# Search among crystals of space group Fm-3m for a target density of states near the Fermi level

Which of 12 crystals of space group Fm-3m has a density of states near the Fermi level of 1.012 states/eV per atom, within 0.030 states/eV per atom? Candidates are calculated one by one, using LDA in SIESTA 5.4.2. Before these calculations, all structures had been relaxed using r2SCAN.

The mean atomic mass of each candidate is already known and is listed below.

| candidate | mean atomic mass (u) |
|---|---|
| KBaHf2O6 | 62.94 |
| Sr2CrSnO6 | 44.19 |
| Sr2CrGeO6 | 39.59 |
| K2TaCl6 | 52.43 |
| KBaTa2O6 | 63.43 |
| Sr2CrPbO6 | 53.04 |
| Au7W | 195.33 |
| Sr2MnMoO6 | 42.21 |
| KBaV2O6 | 37.43 |
| Sr2CrMoO6 | 41.92 |
| Cu7W | 78.58 |
| AlRh7 | 93.42 |

Earlier results for crystals of space group Fm-3m show that those with a higher mean atomic mass mostly have a higher density of states near the Fermi level. This guides the choice of candidates.

Starting with Sr2CrMoO6, the density of states near the Fermi level comes out at 0.173 states/eV per atom. The value falls short of the target. We therefore moved to AlRh7, whose mean atomic mass is higher at 93.42 u, and obtained 0.987 states/eV per atom. This crystal meets the requirement, and no further candidates need checking.